The task is to pick out, among 12 crystals that contain cadmium, one with a formation energy of -0.582 eV/atom, within 0.040 eV/atom. Each candidate is calculated in turn with r2SCAN in the unnamed plane-wave code. For every candidate, the mean atomic mass is known in advance and given in the following table.

```json
[
  {"candidate": "Zn2Cd4PdPt (Pmm2)", "mean atomic mass (u)": 110.2},
  {"candidate": "Mg2ZnCdSe4 (Pm)", "mean atomic mass (u)": 67.8},
  {"candidate": "CsCd4As3 (R-3m)", "mean atomic mass (u)": 100.9},
  {"candidate": "MgCdHgSe3 (P3m1)", "mean atomic mass (u)": 95.7},
  {"candidate": "Mg2Zn2CdSe5 (I-4m2)", "mean atomic mass (u)": 68.7},
  {"candidate": "Cd4Te2SeS (P3m1)", "mean atomic mass (u)": 102.0},
  {"candidate": "Mg4ZnCd2O7 (Cm)", "mean atomic mass (u)": 35.7},
  {"candidate": "CdAg2SiTe4 (I-42m)", "mean atomic mass (u)": 108.3},
  {"candidate": "BeCd5Se3S3 (P3m1)", "mean atomic mass (u)": 75.3},
  {"candidate": "Cd5Te2SeS2 (R3m)", "mean atomic mass (u)": 96.0},
  {"candidate": "ZnCdHg4Te6 (Cm)", "mean atomic mass (u)": 145.5},
  {"candidate": "Cd5Se4S (R3m)", "mean atomic mass (u)": 91.0}
]
```

For crystals that contain cadmium, previous calculations show that those with a higher mean atomic mass usually also have a higher formation energy, and the search makes use of this trend.

For CdAg2SiTe4, the first crystal tried, the result is -0.222 eV/atom. Being too high, the result points towards a lower mean atomic mass, so Cd5Se4S is tried next. Its mean atomic mass is 91.0 u, and it yields -0.770 eV/atom. A straight line through the last two results puts the target at a mean atomic mass of about 96.9 u. Of the crystals left, Cd5Te2SeS2 comes closest with 96.0 u, and it gives -0.667 eV/atom. The value lies below the target. A higher mean atomic mass is needed, and CsCd4As3, with 100.9 u, gives -0.357 eV/atom. The search closes here with nothing found. The results so far, read together with the rule that guided each choice, place the wanted mean atomic mass between 96.0 u and 100.9 u. No candidate left to try lies in that range, and the closest any result came was Cd5Te2SeS2's -0.667 eV/atom.